Which of the crystals of two elements has the wanted longitudinal speed of sound

One of 9 crystals of two elements is to be found whose longitudinal speed of sound is 2.438 km/s, to within 0.200 km/s. r2SCAN calculations in GPAW treat one candidate at a time. The table lists the known mean atomic mass of each candidate.

| candidate | mean atomic mass (u) |
|---|---|
| InP (zinc blende) | 72.90 |
| GeC (wurtzite) | 42.32 |
| PbCl2 (fluorite) | 92.70 |
| LiAu3 (Cu3Au type) | 149.46 |
| GaSb (zinc blende) | 95.74 |
| RbAu (CsCl type) | 141.22 |
| LiAl (Fd-3m) | 16.96 |
| MnIn2 (P4/mmm) | 94.86 |
| YSn3 (Cu3Au type) | 111.26 |

The choice uses a trend from earlier results for crystals of two elements: where the mean atomic mass is higher, the longitudinal speed of sound is mostly lower.

First candidate: GaSb, with 4.277 km/s. The value exceeds the target, so the choice moves to a higher mean atomic mass. RbAu (141.22 u) gives 2.041 km/s. The result is below the target. A lower mean atomic mass is needed, so YSn3 (111.26 u) comes next and gives 3.541 km/s. After three runs, the search ends without a match. The results so far and the rule that guided the search put the wanted mean atomic mass between 111.26 u and 141.22 u, but no untried candidate falls in that range. The closest result was that of RbAu, at 2.041 km/s.